This search concerns LiBSe2 (Cm). We want the pressure at which its lattice parameter c is 6.206 Å, within 0.020 Å. All runs use PBEsol in VASP. Pick the setting from this list: 0, 5, 10 and 15 GPa. Other values cannot be run.

At 10 GPa, the first run gives 5.909 Å. The value so far is too low. Since pressure usually shortens the lattice parameters, we move to 5 GPa. It gives 6.006 Å. The step helped, but not enough. The next run is further on, at 0 GPa. It gives 6.198 Å. With 6.198 Å at 0 GPa, the target is met. In total we made three runs.